Using VASP with r2SCAN+D4, we calculate the Debye temperature of 12 crystals with the zinc-blende structure, one at a time, looking for a value of 296 K within 20 K.

The following table gives the mean nearest-neighbour distance for each candidate, as found in earlier calculations.

```
candidate	mean nearest-neighbour distance (Å)
GaAs	2.4432
GaSb	2.6449
MgSe	2.5635
BeSe	2.2299
ZnSe	2.4432
ZnTe	2.6356
MgTe	2.7872
MgO	1.9691
MgS	2.4399
BeS	2.1029
BeTe	2.4421
InP	2.5482
```

In earlier results for crystals with the zinc-blende structure, crystals with a larger mean nearest-neighbour distance have usually had a lower Debye temperature. The search makes use of this trend. The search begins with MgS, for which the result is 378 K. The value lies above the target, and the next choice is therefore MgSe, with a larger mean nearest-neighbour distance of 2.5635 Å. Its result is 262 K. From a straight line through the two most recent results, we need a mean nearest-neighbour distance of about 2.5273 Å. InP, with 2.5482 Å, is the closest of the remaining candidates and gives 306 K. This crystal meets the requirement, so no further candidates need to be checked.